The task: find one of 15 crystals that contain lithium whose band gap is 0.509 eV, within 0.100 eV. We calculate candidates one by one with PBE in the unnamed code. Here is the formation energy of each candidate, as known from earlier calculations.

```
candidate                  formation energy (eV/atom)
LiInTeO (Pmm2)                                 -0.933
Li2Pd3TeO8 (R-3m)                              -0.864
Li2PdO2 (C2/c)                                 -1.066
Sr3LiNbO6 (R-3c)                               -2.761
Li4MgBi3 (I4/mmm)                              -0.334
LiInO2 (P6_3/mmc)                              -1.618
LiAuTe (Fddd)                                  -0.520
LiLaTi2O6 (P4/mmm)                             -2.998
Li2MgBi (P4/mmm)                               -0.352
Li6BiAs (P4/mmm)                               -0.602
LiInSe2 (Pna2_1)                               -0.880
Li2PdO2 (Immm)                                 -1.365
CaLiF3 (cubic perovskite)                      -3.349
LiAg (CsCl type)                               -0.226
LiTaS3 (R3c)                                   -0.982
```

For crystals that contain lithium, earlier results link the two properties: when the formation energy is higher, the band gap is mostly smaller. We choose candidates with this in mind.

Li2PdO2 (Immm) goes first. It gives 1.169 eV.

This is too high. So we pick a crystal with a higher formation energy: LiTaS3, with -0.982 eV/atom. It gives 0.912 eV.

A straight line through the last two results puts the target at a formation energy of about -0.381 eV/atom. Li2MgBi comes nearest among those left, with -0.352 eV/atom. It gives 0.000 eV.

Fit a straight line to the last two results. The target sits at a formation energy of about -0.704 eV/atom. Li6BiAs, with -0.602 eV/atom, is the best match left and yields 0.478 eV.

This crystal meets the target. No further calculation is needed.